At which pressure does the density of AlGaIn2As4 (P3m1) come to 5.29 g/cm³, within 0.02 g/cm³? Calculations with PBEsol in GPAW answer this. The data set covers 0, 1.5, 3 and 6 GPa and no intermediate settings.

The search opens with a run at 0 GPa, which gives 5.11 g/cm³.

So far the result is too low, and pressure raises the density. This points to 3 GPa as the next setting. It gives 5.33 g/cm³.

Since the results at 0 GPa and 3 GPa bracket the target, 1.5 GPa is tried next and gives 5.23 g/cm³.

Although the target of 5.29 g/cm³ lies between the results for 1.5 GPa and 3 GPa, no available setting reaches it within the tolerance. These two settings are neighbours. The closest result belongs to 3 GPa, at 5.33 g/cm³, and interpolating linearly gives about 2.4 GPa for the target.